### Looking through crystals that contain copper for a crystal with a given elastic constant C13

Which of 14 crystals that contain copper has an elastic constant C13 of 84 GPa, within 6 GPa? We calculate the elastic constant C13 one candidate at a time with PBEsol in VASP.

Earlier work has given us the formation energy for all candidates, shown in the following table.

| candidate | formation energy (eV/atom) |
|---|---|
| Cu2HgSiSe4 (I-42m) | -0.2809 |
| CuRu2 (P4/mmm) | 1.1423 |
| Al3CoCu (P3m1) | -0.4108 |
| Ga2CuAgO4 (P-6m2) | -1.3674 |
| CdCuAgSiS4 (I-4) | -0.5011 |
| CuPt (R-3m) | -0.1566 |
| CuPtIrRu (P4mm) | -0.0376 |
| Cu2AgIr (P4/mmm) | 0.1742 |
| Al2Cu (P-3m1) | -0.1007 |
| TiTaCu (P4/nmm) | -0.0707 |
| Ti2CuAg (P4mm) | -0.0949 |
| Ti2AlCuO6 (R3) | -2.6733 |
| Be2GaCuS4 (I-42m) | -0.8339 |
| NbCu3Te3Se (R3m) | -0.3096 |

Among crystals that contain copper, a higher formation energy has mostly gone with a higher elastic constant C13 in earlier results, which helps us decide what to try. Our first calculation is for NbCu3Te3Se, and it gives an elastic constant C13 of 21 GPa. The value falls short, so we look for a higher formation energy. Cu2AgIr has 0.1742 eV/atom and gives 182 GPa. The last two results, joined by a straight line, call for a formation energy of about -0.1203 eV/atom. We take Al2Cu, the nearest remaining match at -0.1007 eV/atom, and get 87 GPa. This crystal is the one we were looking for, and the search stops here.